# Biaxial strain in the (001) plane as a control on the density of Fe2Co2NiPt (P4mm)

This search looks for the biaxial strain in the (001) plane that brings the density of Fe2Co2NiPt (P4mm) to 10.882 g/cm³ within 0.010 g/cm³. All runs use PBE in VASP. Runs are possible at -2.4, -1.2, 0, +1.2 and +2.4 % only, so the answer has to be one of these settings.

A first run is made at 0 % and gives 11.024 g/cm³.

It is known that stretching a crystal usually lowers its density. With the current value too high, this points to +2.4 %, and the result there is 10.877 g/cm³.

This is within the tolerance, and the search ends after two runs.